# Target volume per atom of La4ZrSi2O12 (R-3): search over the biaxial strain in the (0001) plane

The aim is to find the biaxial strain in the (0001) plane at which the volume per atom of La4ZrSi2O12 (R-3) reaches 11.51 Å³ within 0.02 Å³. Each run uses SevenNet-l3i5+D3(BJ) in SevenNet 0.13.0. Only the settings -2.4, -1.6, -0.8 and 0 % are available for calculation.

Run 1 is at 0 % and gives 11.84 Å³. The last result was too high. The relevant physical fact is that stretching a crystal usually gives it more volume. Accordingly, -1.6 % was chosen next. This run gave 11.62 Å³. From a straight line through the last two results, the target lies at about -2.40 %. The next run is at -2.4 % and gives 11.51 Å³. The deviation from 11.51 Å³ is within the tolerance. In total, the search took three runs.